Calculations with PBE, carried out in Quantum ESPRESSO for one candidate after another, are used to find which of 10 crystals that contain tellurium has an effective hole mass of 0.30 mₑ within 0.01 mₑ. Relaxation of the crystal structures had been carried out with PBEsol before the present calculations. Values of the minimum direct gap, known from earlier calculations, are available for all candidates and are gathered below.

| candidate | minimum direct gap (eV) |
|---|---|
| In2Te5 (I4/m) | 0.862 |
| Zn2TeSe (P3m1) | 0.559 |
| Pb3TeSeS (I4mm) | 0.399 |
| Zn4TeSe3 (P3m1) | 0.596 |
| CdPb3Te4 (R-3m) | 0.720 |
| BiSbTe3 (Pnma) | 0.418 |
| La8Te3Se3N4 (Pm) | 0.730 |
| CaPbTe2 (R-3m) | 1.477 |
| GaAgTeSe (Cc) | 0.311 |
| B2Te5 (I4/m) | 0.923 |

For crystals that contain tellurium, earlier results link a larger minimum direct gap to a larger effective hole mass in most cases. The choice of the next candidate follows this rule. The search starts with CdPb3Te4. Its effective hole mass is 0.24 mₑ. Below the target as it is, this result calls for a crystal with a larger minimum direct gap. The choice falls on In2Te5, with 0.862 eV, which gives 0.30 mₑ. With this result inside the tolerance, the search among the crystals stops here.